We want to know at which pressure the lattice parameter a of GePbC2 (P3m1) reaches 3.250 Å, within 0.002 Å. We answer this with LDA calculations in SIESTA. Runs are available at 0, 1, 2 and 4 GPa and at no other settings.

The search opens with a run at 0 GPa, which gives 3.269 Å.
The value obtained so far is too high. Since pressure usually shortens the lattice parameters, the next run uses 1 GPa, which gives 3.260 Å.
Fitting a straight line through the last two runs, we expect the target near 2.1 GPa. The closest setting available is 2 GPa, and there the result is 3.251 Å.
This is within the tolerance, so the search is complete.

Below is a summary of all runs described in this section, in the order in which they were carried out.

| pressure (GPa) | a (Å) |
|---|---|
| 0 | 3.269 |
| 1 | 3.260 |
| 2 | 3.251 |